Calculations with PBEsol in VASP 6.6.1 were used to determine at which pressure the density of B2SbP (P-4m2) comes to 5.135 g/cm³, within 0.010 g/cm³. Runs are available at 0, 2, 4, 6 and 8 GPa and at no other settings, which means the setting in question can only be one of these.

The initial run is made at 0 GPa and gives 4.996 g/cm³.

It is known that pressure raises the density. With the current value too low, this pointed the search toward 2 GPa, and the run there gave 5.071 g/cm³.

A linear estimate from the last two results places the target near 3.7 GPa. The closest setting available is 4 GPa, where the value is 5.141 g/cm³.

That is close enough to 5.135 g/cm³ to fall within the tolerance, and no further runs were needed.